The aim is to find the strain along [001] under uniaxial stress at which the transverse strain of HfSO (P2_13) reaches −0.51 %, within 0.10 %, using PBEsol calculations in the unnamed code. Runs are possible only at the following settings: -3, -1.5, +1.5 and +3 %.

Starting at −3 %, the calculation gives 1.01 %. Our value at this stage is too high, and a crystal that is stretched in one direction usually shrinks across it. The next setting is therefore −1.5 %, with a result of 0.50 %. Next, +1.5 % is chosen as the setting nearest to +1.5 %, where a straight line through the last two runs meets the target. It gives −0.49 %. That is close enough to −0.51 %, and the search stops after three runs.